Matching a set volume per atom within crystals of space group R3m

Which of 12 crystals of space group R3m has a volume per atom of 35.86 Å³, within 0.60 Å³? The volume per atom is calculated for one candidate at a time with BEEF-vdW in VASP 6.6.1. For all candidates, the mean atomic mass is known beforehand:

```
candidate   mean atomic mass (u)
MgO                         20.2
AlIn4As5                    86.1
Si7Ge                       33.7
BaSrZr2O6                   50.3
BaTiO3                      46.6
Si7C                        26.1
Ti2FeCoSb2                  75.7
AlIn4Sb5                   109.5
AlIn4N5                     55.6
In5SbP2N2                   78.6
BSbAsP                      59.6
AlIn4P5                     64.1
```

Earlier results for crystals of space group R3m show that those with a higher mean atomic mass mostly have a larger volume per atom. This guides the choice.

For In5SbP2N2, the first candidate, the volume per atom comes out as 24.10 Å³. This is too low, so the next candidate has a higher mean atomic mass: AlIn4Sb5, with 109.5 u. It gives 35.93 Å³. This is the crystal that was looked for, after two runs.